### Locating the biaxial strain in the (001) plane at which W2MoO9 (Cmmm) attains a given in-plane stress

At which biaxial strain in the (001) plane does the in-plane stress of W2MoO9 (Cmmm) come to −1.934 GPa, within 0.400 GPa? This was determined from MACE-MPA-0 calculations performed in MACE 0.3.16. Runs are available at -1, -0.5, +0.5 and +1 % and at no other settings.

The first calculation, at −1 %, gave −4.252 GPa. It is known that more stretching needs more tensile stress. With the current value too low, the search moved to −0.5 %, where the result was −2.086 GPa. This meets the target: at −0.5 %, the value is −2.086 GPa, reached after two runs.